**Searching crystals that contain aluminium for a given effective hole mass**

The aim is to find, among 11 crystals that contain aluminium, a crystal whose effective hole mass is 1.33 mₑ, to within 0.05 mₑ. Candidates are calculated one after the other using optB88-vdW in SIESTA 5.4.2. Each crystal structure had first been relaxed with r2SCAN, and these calculations build on that. For each candidate, the band gap is known from earlier calculations:

```
candidate      structure  band gap (eV)
GaAlP2               R3m            1.6
Al8Sb4As3P            C2            1.3
GaAlAs2              R3m            1.0
GaAlSb2              R3m            0.4
YScAlN3             C2/m            0.4
Al2Si2O7           Fd-3m            3.9
Sc2Al2InN5          C2/m            1.8
AlGaIn2S5O            Cm            0.5
ZnAlGaS4             I-4            3.1
AlGaSbP            I-4m2            0.4
Ba4Y2ScAlSe10         Cm            1.6
```

In earlier results for crystals that contain aluminium, the ones with a larger band gap mostly had a larger effective hole mass as well. This serves as a guide for the search. The first candidate is YScAlN3, and its effective hole mass comes out as 0.41 mₑ. Since the result is below the target, a crystal with a larger band gap comes next. ZnAlGaS4, at 3.1 eV, gives 0.54 mₑ. That is too low, so the next candidate has a larger band gap: Al2Si2O7, with 3.9 eV. It gives 1.41 mₑ. After three runs, the search ends without a match. The results so far and the rule that guided the search point to a band gap between 3.1 eV and 3.9 eV, but none of the untried candidates falls in that range. The closest result was that of Al2Si2O7, at 1.41 mₑ.